This memo describes a search for the biaxial strain in the (001) plane at which InAu2Pd (P4/mmm) has a density of 15.324 g/cm³, with a tolerance of 0.006 g/cm³. The calculations use LDA in SIESTA. Calculations are available only at the following settings: -3, -2, -1 and 0 %.

A first calculation at -2 % yields 15.341 g/cm³. The value so far is too high. Since stretching a crystal usually lowers its density, the next run uses 0 %, which gives 15.280 g/cm³. The linear estimate based on the last two runs is approximately -1.4 %. The closest setting that can be used is -1 %, and it yields 15.326 g/cm³. This meets the target: at -1 %, the value is 15.326 g/cm³. In total, three runs were required.

A summary of the runs, arranged in the order in which they were made, is given in the following table.

```
strain (%)	density (g/cm³)
-2	15.341
0	15.280
-1	15.326
```